Which of the crystals of space group Cm has the wanted transverse speed of sound?

We looked for a crystal among 14 crystals of space group Cm whose transverse speed of sound is 1.5 km/s, with a tolerance of 0.1 km/s. Each candidate was calculated in turn with PET-OMat-S+D3(BJ) in UPET.

Here are the volumes per atom of all the candidates, as found in earlier calculations.

```
candidate,volume per atom (Å³)
AlGaInP3,21.868
Y2VAlO7,14.160
TaNb2Sb3,20.786
Al2GaIn2N5,12.529
Cd4HgTeSe4,29.989
Al3In3As2P4,23.582
Sc2AlIn2N5,11.235
Al2In4As3P3,25.009
Al2In4SbAs5,27.467
GaIn4AsP4,24.926
In2AsP,27.021
Ga2AsP,21.501
Ga3InSbAs3,25.682
Ga2In4As3P3,25.097
```

For crystals of space group Cm, a larger volume per atom usually goes along with a lower transverse speed of sound, based on earlier results. This helped us choose the next candidate.

For GaIn4AsP4, our first candidate, we get a transverse speed of sound of 2.6 km/s.

The value is above the target, so we picked Cd4HgTeSe4, which has a larger volume per atom (29.989 Å³). Its result is 1.5 km/s.

So this is the crystal we were looking for.